The question addressed here is what biaxial strain in the (001) plane gives ScAlO3 (Pnma) a mean nearest-neighbour distance of 1.921 Å, to within 0.001 Å. Each step is a calculation with PET-MAD-S 1.6, carried out in UPET. The available settings are limited to -2.4, -1.2, 0, +1.2 and +2.4 %.

A first calculation at 0 % returns 1.925 Å.

The current value is too high, and stretching a crystal usually moves its atoms apart. The search therefore continued with -2.4 %, which produced 1.915 Å.

From a linear estimate the target should lie at roughly -1.0 %. The run is made at -1.2 %, the closest available setting, and returns 1.921 Å.

As this is close enough to the target of 1.921 Å, no further runs were needed.